Finding the pressure at which LaNi3Pb2 (P6/mmm) reaches a wanted volume per atom

At which pressure does the volume per atom of LaNi3Pb2 (P6/mmm) reach 19.4 Å³, within 0.1 Å³? We answer this with SevenNet-l3i5 calculations in SevenNet. Runs can be performed at 0, 1.5, 3 and 4.5 GPa, but not at any intermediate setting.

We start at 0 GPa, which gives 19.7 Å³. The value we have is too high, and pressure lowers the volume per atom. This places the next run at 1.5 GPa, which returns 19.4 Å³. This lies within the tolerance, which completes the search.